## A crystal with a prescribed formation energy from among crystals of space group Cmc2_1 that contain phosphorus

Which of 10 crystals of space group Cmc2_1 that contain phosphorus reaches a formation energy of -0.51 eV/atom, within 0.02 eV/atom? To answer this, I computed the formation energy of one candidate at a time with PBE in VASP.

I list below the mean atomic mass of each candidate, which is known in advance.

| candidate | mean atomic mass (u) |
|---|---|
| Co6As3P | 60.9 |
| In3SbAsP | 95.4 |
| Fe7AsP6 | 46.5 |
| Ba2MnAsP | 87.1 |
| Co7As2P5 | 51.2 |
| VMn5P4 | 45.0 |
| WP2 | 81.9 |
| Co7Sb2P5 | 57.9 |
| Al3PN2 | 23.3 |
| Si2P2O | 26.8 |

Within crystals of space group Cmc2_1 that contain phosphorus, earlier calculations show that the formation energy mostly rises together with the mean atomic mass, such that a higher mean atomic mass means a higher formation energy. The search followed this trend.

The first candidate was Al3PN2, for which I obtained a formation energy of -1.02 eV/atom. The result lies below the target, which calls for a higher mean atomic mass. I took Co6As3P, at 60.9 u, and its calculation gave -0.24 eV/atom. A linear estimate from the last two results places the target near a mean atomic mass of 47.9 u. The nearest remaining candidate is Fe7AsP6, with 46.5 u, which gave -0.51 eV/atom. With -0.51 eV/atom, Fe7AsP6 lies within the tolerance of the target. The search took three runs.